We seek the strain along [0001] under uniaxial stress at which the volume per atom of Hf2NbN3 (P-3m1) equals 11.151 Å³ to within 0.007 Å³. The calculations use PET-OMAD-S as implemented in UPET 0.3.1. Runs are limited to 0, +1.5, +3 and +4.5 %, and no intermediate settings are available.

We begin at +3 %, which gives 11.198 Å³.

Physically, stretching a crystal usually gives it more volume. As the value so far is too high, the next run was made with +1.5 %, which yields 11.151 Å³. The target value is thus reached within the tolerance, and the search ends at this point.